BaTiB2O6 (R-3): birefringence controlled by strain along [0001] under uniaxial stress

For BaTiB2O6 (R-3), the strain along [0001] under uniaxial stress is sought at which the birefringence equals -0.246 within 0.001. All runs use PBEsol in Quantum ESPRESSO 7.5. Calculations are available only at the following settings: 0, +1, +2 and +3 %.

The first run, at 0 %, gives -0.258. Too low a value at the very first setting, which lies at one end of the range, leaves settings on one side only. Of these, +2 % is tried next and gives -0.246. With that, the result lies within the tolerance, and the search stops after two runs.